Among 13 crystals that contain barium, we search for one whose formation energy is -3.29 eV/atom within 0.10 eV/atom. The candidates are calculated one by one with r2SCAN, using the unnamed plane-wave code. The table below lists the mean atomic mass of each candidate, which is already known.

\begin{tabular}{lrr}
\hline
candidate & structure & mean atomic mass (u) \\
\hline
BaSnO3 & R-3c & 60.8 \\
Ba2CdSe2F2 & P-4m2 & 83.3 \\
Ba2PbBiS6 & C2/m & 88.3 \\
BaSrGe2O6 & Fm-3m & 46.6 \\
BaSr2CaSb2O & I4mm & 87.5 \\
Ba3Hf2SnO9 & P4/mmm & 68.8 \\
BaZrAg2Te4 & Cmm2 & 119.3 \\
BaSe3 & Cmcm & 93.6 \\
Ba4Mg2In2SiGe3 & Fmm2 & 89.5 \\
Ba2NbFeO6 & P4/mmm & 51.9 \\
BaNaNb2O6 & P4/mmm & 44.2 \\
BaZn3Ga & I4mm & 80.6 \\
Ba3Zr2O7 & I4/mmm & 58.9 \\
\hline
\end{tabular}

Earlier results for crystals that contain barium show that those with a higher mean atomic mass mostly also have a higher formation energy. We used this to guide the choice of candidates. We start with Ba2CdSe2F2, which gives -2.70 eV/atom. Too high, so we move to a lower mean atomic mass. The candidate Ba3Hf2SnO9 has 68.8 u and gives -3.26 eV/atom. This crystal is the one the search was after. Finding it took two runs in total.